Finding a crystal with a given volume per atom among crystals that contain tungsten

We have 13 crystals that contain tungsten and want the one with a volume per atom of 17.625 Å³, allowing 0.200 Å³. The volume per atom is calculated with PBE+D3(BJ) in VASP for one candidate at a time.

We already know the mean atomic mass of all candidates. They are listed below.

| candidate | mean atomic mass (u) |
|---|---|
| WMo3Se4S4 (Pm) | 76.32 |
| TaW3Se6S2 (Pm) | 105.87 |
| TaW3Te5Se3 (Pm) | 133.95 |
| WMoTe2S2 (P3m1) | 99.85 |
| W3SnTe2Se6 (Pm) | 116.60 |
| W2TeSe3 (Imm2) | 122.03 |
| ZrWMo2S8 (Pmm2) | 60.29 |
| HfW3Te2Se6 (Pmm2) | 121.59 |
| NbW3S8 (Cm) | 75.08 |
| WTeS (P3m1) | 114.50 |
| NbWTe2S2 (R3m) | 99.34 |
| W3SnS8 (Imm2) | 77.23 |
| NbWMo2S8 (Pmm2) | 60.43 |

We pick candidates with one trend in mind. In earlier results for crystals that contain tungsten, a higher mean atomic mass mostly came with a larger volume per atom. First we calculate WMo3Se4S4 and obtain 18.594 Å³. The value is too high, so we choose NbWMo2S8, which has a lower mean atomic mass of 60.43 u. The calculation gives 17.556 Å³. This is within the tolerance, so this crystal is the one we were looking for.